To determine the share of P replaced by B that gives TaWMo2P4 (Pmm2) a lattice parameter c of 11.0775 Å (within 0.0100 Å), I performed calculations with PBEsol in Quantum ESPRESSO 7.5. The available data are limited to the settings 0, 6.25, 12.5 and 25 %.

At 6.25 %, the starting point, the result is 11.1426 Å. The result exceeds the target. To learn which way to proceed, I ran a second calculation at 25 %, with the result 10.9854 Å.

From the last two runs, a linear estimate puts the target at roughly 14.0 %. At 12.5 %, the nearest available setting, the result is 11.0843 Å. The search ends at 12.5 % with 11.0843 Å, within tolerance of the target, after three runs.